Screening sheets that contain sulfur for a chosen electron affinity

I looked among 9 sheets that contain sulfur for an electron affinity of 5.4 eV, within 0.1 eV. The electron affinity was calculated for one candidate after another, with PBE in VASP. The structures used here were relaxed beforehand with PBE+D3(BJ).

I start from the band gaps obtained in earlier calculations, which the table below gives for each candidate.

| candidate | form | band gap (eV) |
|---|---|---|
| In2SeS | 2 layers | 1.3 |
| MoS2 | 5 layers | 0.9 |
| ZrS2 | 5 layers | 0.8 |
| ZrSeS | 4 layers | 0.1 |
| Ga3Se2S | single layer | 2.2 |
| WMoS4 | 3 layers | 1.0 |
| Sn3Se2S4 | 2 layers | 0.9 |
| NbS2Cl2 | single layer | 1.6 |
| Al2Cu2Bi2S3Cl8 | 2 layers | 1.3 |

I relied on a trend seen in earlier results for sheets that contain sulfur: where the band gap is larger, the electron affinity mostly falls.

The first candidate is MoS2, and its electron affinity comes out as 4.3 eV. Too low, so I looked for a smaller band gap and took ZrSeS (0.1 eV). The result is 5.8 eV. Since the result is too high, the next candidate has a larger band gap. I chose ZrS2 (0.8 eV), which gives 5.4 eV. After three runs, ZrS2 meets the target with 5.4 eV.